Sought is the pressure that brings the lattice parameter a of Ta3VO10 (Pm) to 3.7952 Å, to within 0.0050 Å, as calculated with MACE-MPA-0 in MACE. Results can be obtained for 0, 5, 10, 15 and 20 GPa, and for no other settings.

A first calculation at 0 GPa yields 3.9048 Å. The value so far is too high. Since pressure usually shortens the lattice parameters, the next setting is 5 GPa, which gives 3.8677 Å.

From the last two runs, a linear estimate gives about 14.8 GPa. Of the settings available, 15 GPa is nearest: 3.8167 Å. By a linear estimate from the last two runs, the target lies near 19.2 GPa. The closest setting available, 20 GPa, gives 3.7966 Å. Since this lies within the tolerance of the target value, no further runs are needed.

Each run mentioned above appears in the following table, in the order it was made.

| pressure (GPa) | a (Å) |
|---|---|
| 0 | 3.9048 |
| 5 | 3.8677 |
| 15 | 3.8167 |
| 20 | 3.7966 |